This search looks for the biaxial strain in the (001) plane at which the volume per atom of TmZn (CsCl type) equals 21.77 Å³, to within 0.05 Å³. All runs are done with PBEsol in VASP 6.6.1. The available settings are -2.4, -1.2, 0, +1.2 and +2.4 %, and no others can be run.

The first setting is 0 %, and it gives 21.47 Å³.
The current result is too low, and stretching a crystal usually gives it more volume. The search therefore continues with +1.2 %, which gives 21.76 Å³.
This result is close enough to the target, so no further run is needed.